For NiAs2 (Pnnm), we look for the biaxial strain in the (001) plane that gives a volume per atom of 16.499 Å³, to within 0.020 Å³. Each run is an r2SCAN calculation in GPAW. The choice is restricted to 0, +0.75, +1.5 and +2.25 %, since these are the only settings at which a run can be made.

We begin at 0 % and obtain 16.270 Å³.

So far the value is too low. Physics gives a clear hint here: stretching a crystal usually gives it more volume. Following that hint, we move to +0.75 % and obtain 16.389 Å³.

The last two points, joined by a straight line, reach the target at about +1.44 %. At +1.5 %, the nearest setting, the result is 16.512 Å³.

The search is finished, since this value is close enough to 16.499 Å³. It took three runs.